Here's the question: at which pressure does the lattice parameter b of Sc2AlInN4 (Pmmm) reach 4.3969 Å, to within 0.0060 Å? We answer it with LDA calculations in CP2K 2026.2. Before guessing, remember that the setting can only be 0, 5, 10, 15 and 20 GPa, because those are the runs we are able to do.

The first run, at 10 GPa, gives 4.3681 Å. Here is the reasoning. The value is too low, and pressure usually shortens the lattice parameters. Following that, we pick 5 GPa and get 4.3991 Å. And that does it. At 5 GPa the value is 4.3991 Å, close enough to 4.3969 Å, and it took two runs. To get exactly 4.3969 Å, interpolation between the runs suggests about 5.35 GPa.